A survey of films with (100) faces for a chosen ionisation energy

We seek, among 11 films with (100) faces, a crystal whose ionisation energy equals 5.2 eV to within 0.1 eV, calculating the ionisation energy of each candidate in turn with GPAW using PBE+D3(BJ). The geometries entering these calculations stem from an earlier relaxation with PBEsol. Earlier calculations provide the band gap for every candidate, as summarised below.

\begin{tabular}{lrrr}
\hline
candidate & crystal structure & film & band gap (eV) \\
\hline
Sb2PClO(100) & P4/nmm & 3.9 Å & 0.8 \\
MgSiO3(100) & C2/m & 20.7 Å & 3.4 \\
Mg4ZnO5(100) & – & 13 Å, Mg at the surface & 0.2 \\
Ga2O3(100) & C2/m & 6.0 Å & 2.2 \\
Ga2InAs2P(100) & I-4m2 & 8.1 Å & 0.9 \\
AlGa2Sb3(100) & Imm2 & 8.7 Å & 0.6 \\
Cu2GeSe3(100) & Imm2 & 4.0 Å & 0.5 \\
Al2InAsP2(100) & Imm2 & 8.0 Å & 1.3 \\
Zn3Se2S(100) & Cmc2\_1 & 17.6 Å & 2.0 \\
GaInO3(100) & C2/m & 6.4 Å & 2.0 \\
Mg3H2Br2Cl2(100) & – & 7 Å, Br at the surface & 4.1 \\
\hline
\end{tabular}

For films with (100) faces, earlier results show that the band gap and the ionisation energy mostly rise together, with a larger band gap usually coinciding with a higher ionisation energy, and the search made use of this.

The first calculation, for Ga2O3(100), returns 7.2 eV.

The value lies above the target, which points to a candidate whose band gap is smaller. For Mg4ZnO5(100), with 0.2 eV, the result is 4.3 eV.

The linear estimate points to a band gap of about 0.8 eV, and among the crystals still available Sb2PClO(100), at 0.8 eV, lies closest. It gives 4.7 eV.

Drawing a straight line through the two most recent results places the target at a band gap of roughly 1.5 eV, which leads to Al2InAsP2(100) (1.3 eV) and a result of 5.4 eV.

A straight line through the last two results puts the target at a band gap of about 1.2 eV. Of the remaining candidates, Ga2InAs2P(100) comes nearest with 0.9 eV, and it gives 4.8 eV.

In this case the search was unsuccessful. Its guiding rule and the data gathered indicate that the wanted crystal would have a band gap between 0.9 eV and 1.3 eV. Because no untested candidate lies within that interval, the search stopped at this point, with Al2InAsP2(100)'s value of 5.4 eV as the nearest result.